# Selecting a crystal with a target longitudinal speed of sound from crystals that contain selenium

Among 12 crystals that contain selenium, the aim was to find one with a longitudinal speed of sound of 2.9 km/s within 0.1 km/s. The longitudinal speed of sound was calculated for one candidate at a time with Stillinger-Weber in LAMMPS 22 Jul 2025. Previously calculated values of the mean nearest-neighbour distance for the candidates are summarised below.

```
candidate,structure,mean nearest-neighbour distance (Å)
ZnCdHg3Te4Se,Cm,2.674
Cd2HgSeS2,I-4m2,2.550
Zn5Te2Se3,Imm2,2.495
ZnCd3TeSe3,Amm2,2.564
Cd5TeSe4,I-4m2,2.644
Hg5Te3Se2,I-4m2,2.708
Cd2Hg3Te3Se2,Cm,2.682
ZnCd4HgTe3Se3,Cm,2.636
Hg5Se4S,I-4m2,2.607
Cd2Hg2SeS3,Pmm2,2.545
Zn4TeSeS2,P-42m,2.425
Zn2CdHg5Se4S4,Amm2,2.483
```

Earlier results for crystals that contain selenium had shown a tendency for those with a larger mean nearest-neighbour distance to have a lower longitudinal speed of sound, and the search made use of this.

A first calculation for Cd2Hg3Te3Se2 yielded a longitudinal speed of sound of 3.1 km/s.

The next candidate, Hg5Te3Se2, was chosen for its larger mean nearest-neighbour distance of 2.708 Å, because the previous value was too high. It gave 2.9 km/s.

This crystal met the requirement, and the search ended after two runs.